The aim here is to find the share of Zn replaced by Mg at which the mean nearest-neighbour distance of LiZnAs (half-Heusler) reaches 2.60 Å within 0.01 Å, using PET-OMAD-S calculations in UPET. Runs are available at 0, 25, 50, 75 and 100 % and at no other settings, which means the setting in question can only be one of these.

The initial run is made at 0 % and gives 2.55 Å. With the first run placed at an extreme setting and its result too low, the remaining choices all lay on one side of it. The search therefore continued with 50 %, and the result there was 2.60 Å. Since the value is within the tolerance, the search ends at this run, having used two runs in total.